Tuning the distance to the site's neighbours of WMoSeS3 (P3m1) through the share of S replaced by Bi

We searched for the share of S replaced by Bi that gave WMoSeS3 (P3m1) a distance to the site's neighbours of 2.823 Å, within 0.006 Å. The calculations used PET-OMat-S+D3(BJ) in UPET 0.3.1. The answer had to come from runs at 0, 3.7, 8.33 and 16.67 %. Those were the only settings allowed.

The first run was at 16.67 %. It gave 2.969 Å.
The first run sat at the edge of the available settings, and its value came out too high. That left one side to search. 8.33 % came next and gave 2.835 Å.
The result improved but did not reach the target. At 0 %, further along, we got 2.394 Å.
One result at 0 % was on one side and one at 8.33 % on the other. We ran at 3.7 %, between them, and got 2.820 Å.
This lay within the tolerance of the target, so we stopped.
By interpolation, exactly 2.823 Å corresponded to about 4.63 %.